Using PBEsol in the unnamed code, we determine at which biaxial strain in the (001) plane the strain normal to the plane of FeNiPt2 (P4/mmm) comes to 1.6 %, within 0.2 %. The runs were limited to -1.5, -0.75, +0.75 and +1.5 %, and any answer has to be chosen from among these settings.

The first run, at +1.5 %, gives −1.8 %. Because a crystal that is stretched in a plane usually gets thinner across it, a result that is too low tells us which side to search on. The next run uses −0.75 % and gives 0.9 %. A linear estimate from the last two results puts the target near −1.33 %. We run the closest available setting, −1.5 %, and obtain 1.7 %. This is within the tolerance, so the search ends here.